# Finding the biaxial strain in the (0001) plane that gives MgZnO2 (R-3m) the volume per atom we want

Here we're looking for the biaxial strain in the (0001) plane that gives MgZnO2 (R-3m) a volume per atom of 9.591 Å³, within 0.030 Å³. The calculations are done with PBEsol in GPAW 26.7.0. We can only run it at -1, 0, +1 and +2 %, so those are the settings to pick from.

Our first run is at 0 %, and it comes out at 9.538 Å³. The value so far is too low, and we know that stretching a crystal usually gives it more volume. That points us to +2 %, which gives 9.800 Å³.

The results at 0 % and +2 % straddle the target, so we go to +1 %, between the two, and get 9.669 Å³. At this point there's nothing left to try: 0 % and +1 % are neighbours, 9.591 Å³ lies between their results, and both are outside the tolerance. The nearer one is 0 %, giving 9.538 Å³. A linear estimate places the target at about +0.4 %.